# Search over share of As replaced by Sb for a target lattice parameter c of AlGa3In2As6 (Cm)

The question addressed is at which share of As replaced by Sb the lattice parameter c of AlGa3In2As6 (Cm) reaches 7.288 Å, within 0.030 Å. This is answered by r2SCAN calculations in VASP. Only the settings 0, 33.3, 50, 83.3 and 100 % are available for the runs.

A first run was made at 83.3 %, giving 7.219 Å. A second run at 100 % was needed, because the value was too low and one run alone gives no direction. It yielded 7.300 Å. As the target is reached within the tolerance, the search is stopped. Two runs were made in all.